# Finding the pressure that gives ZnSnO3 (C2/m) the required lattice parameter a

Target: a lattice parameter a of 12.6539 Å for ZnSnO3 (C2/m), within 0.0080 Å. Setting varied: pressure. Method: PET-MAD-S 1.6 in UPET. Only the settings 0, 1.5, 3 and 6 GPa can be used here, so any value in between has to be judged from these runs.

A first calculation at 0 GPa returns 12.8172 Å. The current value is too high, and pressure usually shortens the lattice parameters. This points to 1.5 GPa as the next setting. The run gives 12.7707 Å. A straight line through the last two runs reaches the target at about 5.3 GPa. The nearest available setting is 6 GPa, which gives 12.6566 Å. This is acceptably close to the target of 12.6539 Å, so the search is complete.